The mean nearest-neighbour distance of Ba2SrTi3O9 (Cmmm) is to be brought to 2.1077 Å, within 0.0020 Å, by adjusting the biaxial strain in the (001) plane. All runs use rigid-ion Morse in LAMMPS. Only the settings -3, -1.5, 0, +1.5 and +3 % are accessible to the calculations.

The first run, at 0 %, gives 2.1460 Å.

At this stage the result is too high. It is known that stretching a crystal usually moves its atoms apart. The search therefore moves to -1.5 %, where the value is 2.1273 Å.

The straight line through the previous two results meets the target at about -3.1 %. Taking the nearest available setting, -3 %, the value obtained is 2.1088 Å.

This lies within the tolerance, and the search ends here.

The runs described above are collected in the table that follows, ordered as they were performed.

```
strain (%)	mean nearest-neighbour distance (Å)
0	2.1460
-1.5	2.1273
-3	2.1088
```